## Adjusting the volume per atom of Ir (fcc) by varying the share of Ir replaced by Ni

Which share of Ir replaced by Ni brings the volume per atom of Ir (fcc) to 14.07 Å³, within 0.10 Å³, was established by successive PBE calculations with GPAW. Calculations are available only at 0, 25, 50 and 100 %, so the search is confined to these settings.

At 50 %, the initial run yields 12.75 Å³. Since the value falls short of the target and one run gives no indication of direction, the next calculation is placed at 0 %, yielding 14.46 Å³. With the target enclosed by the runs at 0 % and 50 %, the search continues at 25 %, where the value is 13.76 Å³. The search ended without a suitable setting. The target of 14.07 Å³ lies between the results for the neighbouring settings 0 % and 25 %, but neither comes within the tolerance. The closer of the two is 25 %, with 13.76 Å³, and a straight line between the two results reaches the target at about 14 %.